Search for the thickness of a film with (11-20) faces that brings the ionisation energy of Al4Sb3As (R3m) to 5.232 eV, within 0.020 eV. The values are calculated with r2SCAN in the unnamed code. Only the following settings are available: 4.3, 6.4, 8.5 and 10.7 Å.

At 10.7 Å, the first run gives 5.176 eV.

A value that is too low at an end setting leaves one direction open. The search takes that direction. 6.4 Å gives 5.266 eV.

Between 6.4 Å and 10.7 Å the value crosses the target. The run at 8.5 Å gives 5.225 eV.

This lies within the tolerance. The search ends.